## Minimum direct gap of SiO2 (Ima2) tuned by biaxial strain in the (100) plane

Calculations with LDA in GPAW were used to find the biaxial strain in the (100) plane that brought the minimum direct gap of SiO2 (Ima2) to 5.903 eV, within 0.006 eV. We could run the calculations at -0.8, 0, +0.8 and +1.6 %, and at no other settings.

Started at +1.6 %. Result: 5.756 eV.

The first run had used a setting at one end of the range, and its result was too low. Only settings on one side were left, so 0 % came next. It gave 5.907 eV.

That met the target within the tolerance. The search was closed after two runs.

An interpolation between the runs put the exact value of 5.903 eV at about +0.042 %.